Dependence of the electron affinity of AgGaS2 (I-42d) on thickness of a film with (110) faces

At what thickness of a film with (110) faces does the electron affinity of AgGaS2 (I-42d) equal 4.24 eV to within 0.02 eV? This is determined by PBE calculations in CP2K. Only the settings 4.1, 6.1, 8.2 and 10.2 Å can be computed.

Run 1: at 10.2 Å, result 4.31 eV. With 6.1 Å, the next run gives 3.99 eV. This setting was chosen because the first run, made at the outermost available setting, gave a value above the target, which leaves settings on one side only. Bracket: 6.1 Å to 10.2 Å. Next run at 8.2 Å: 4.25 eV. The tolerance is met, and no further runs are needed. The search took three runs.

All runs described above are listed below in the order in which they were made.

| thickness (Å) | electron affinity (eV) |
|---|---|
| 10.2 | 4.31 |
| 6.1 | 3.99 |
| 8.2 | 4.25 |